We look for the pressure that gives Te3O4 (Pmmm) a lattice parameter a of 5.266 Å, within 0.008 Å. Each run is a MACE-MPA-0+D3(BJ) calculation in MACE 0.3.16. Runs were possible at a fixed set of settings only. These were 0, 2, 4 and 6 GPa.

A first calculation at 0 GPa gives 5.368 Å. The current value is too high. Here the physics helps, since pressure usually shortens the lattice parameters. The next setting is therefore 2 GPa. It gives 5.323 Å.

A linear estimate puts the target at roughly 4.5 GPa. We try 4 GPa, the nearest setting, and get 5.281 Å. This is closer, but not there yet. We push on to 6 GPa and get 5.240 Å. The best the search can offer is 4 GPa, with 5.281 Å. It is not within the tolerance. The target of 5.266 Å lies between the results for the neighbouring settings 4 GPa and 6 GPa. On a straight line between those results, it would be reached at about 4.7 GPa.

Below is a list of every run, from first to last.

```
pressure (GPa)	a (Å)
0	5.368
2	5.323
4	5.281
6	5.240
```